The target is a mean nearest-neighbour distance of 2.979 Å, within 0.030 Å, among 16 crystals of four elements. We evaluate the candidates singly with MACE-MPA-0 in MACE. The known mean atomic mass of all candidates appears in the table below.

| candidate | structure | mean atomic mass (u) |
|---|---|---|
| Zr4VCr2N7 | C2/m | 44 |
| Ca2RuSnO6 | P4/mmm | 40 |
| SnPb5Se2S4 | Cmmm | 120 |
| Ga4Sb2AsP | Ama2 | 79 |
| Sr2TaGaO6 | I4/m | 52 |
| ZrNiRuSi2 | I-4m2 | 61 |
| In3BiAsP | Imm2 | 110 |
| AgAu3Bi4O8 | Imm2 | 104 |
| TaNbWC3 | P3m1 | 82 |
| Ti2AlGa3O9 | P-3m1 | 32 |
| HfSi2GeO8 | P3 | 36 |
| ScTaSn2O6 | Amm2 | 56 |
| Ti2CoNiSi2 | P2_1/m | 45 |
| InCdS2Cl | P2/m | 65 |
| ZrAl2PbO6 | R32 | 45 |
| Hf2TiC2N | I4mm | 74 |

Earlier results for crystals of four elements show that those with a higher mean atomic mass mostly have a larger mean nearest-neighbour distance. This guides the choice of candidates.

We begin with TaNbWC3, which gives 2.207 Å.

The result falls short of the target. We therefore pick In3BiAsP, whose mean atomic mass is higher at 110 u, and obtain 2.697 Å.

The value falls short, so we move to SnPb5Se2S4, with a higher mean atomic mass of 120 u. It returns 2.993 Å.

This crystal is the one the search looks for, so it ends here.